**Search for a target elastic constant C33 among crystals that contain cobalt**

Which of 9 crystals that contain cobalt has an elastic constant C33 of 198.1 GPa, to within 6.0 GPa? The elastic constant C33 is obtained candidate by candidate from LDA calculations in CP2K.

The formation energy of every candidate is known from earlier calculations and is given in the following table.

| candidate | formation energy (eV/atom) |
|---|---|
| ZrTiCo2Sb2 (P-4m2) | -0.725 |
| CoBi (NiAs type) | 0.284 |
| ZrTiCo2P2 (P-4m2) | -1.086 |
| Al3CoCu (P3m1) | -0.438 |
| Al2Co (CdI2 type) | -0.225 |
| ZrTiCo2Bi2 (P-4m2) | -0.390 |
| ZrTiCo2As2 (P-4m2) | -0.932 |
| VCo2Si2 (I4/mmm) | -0.356 |
| CoNiGe4 (R-3m) | -0.149 |

The choice of candidates rests on a trend seen in earlier results for crystals that contain cobalt, where a higher formation energy mostly comes with a lower elastic constant C33.

Calculated first, ZrTiCo2Bi2 has an elastic constant C33 of 269.7 GPa. Since the result is too high, CoBi is chosen next for its higher formation energy (0.284 eV/atom). Its calculation yields 197.9 GPa. With its result inside the tolerance, this crystal is the one sought, and no further candidates are examined.